Among 13 crystals that contain tellurium, one with a volume per atom of 21.43 Å³ is wanted. Results within 0.80 Å³ count as a match. The volume per atom comes from PBE calculations in the unnamed plane-wave code, done for one candidate after another. The table below shows the known mean atomic mass of each candidate.

| candidate | mean atomic mass (u) |
|---|---|
| Nb2MoTe6 (R-3) | 116.37 |
| Te2Se (R-3m) | 111.39 |
| BiTe3 (Cu3Au type) | 147.94 |
| GeSb4Te4 (P-3m1) | 118.90 |
| TiTe2 (CdI2 type) | 101.02 |
| BiTe3 (P6/mmm) | 147.94 |
| Ti2TeO (P-3m1) | 59.83 |
| SnTe3 (Fd-3m) | 125.38 |
| TiTe2 (Pnnm) | 101.02 |
| Zn2CdTe3 (R-3m) | 104.33 |
| BeTe (Pbca) | 68.31 |
| Cd3Hg2Te5 (I-4m2) | 137.64 |
| Zn2CdTe3 (P6_3mc) | 104.33 |

We use a trend to guide the search. For crystals that contain tellurium, earlier results link a higher mean atomic mass to a larger volume per atom in most cases. I started with Te2Se. The calculation gives 28.59 Å³. This is too high. The next choice is TiTe2 (CdI2 type), which has a lower mean atomic mass of 101.02 u. Its result is 28.34 Å³. Since the value is too high, the search moves to a lower mean atomic mass. The next candidate is BeTe, with 68.31 u. It gives 23.87 Å³. The value lies above the target. A crystal with a lower mean atomic mass is therefore next. This is Ti2TeO, at 59.83 u. The result is 15.24 Å³. After four runs, no matching crystal was found. The search rule and the earlier results set the expected mean atomic mass between 59.83 u and 68.31 u. However, no untried candidate has a mean atomic mass in this interval. The nearest result belongs to BeTe, with a value of 23.87 Å³.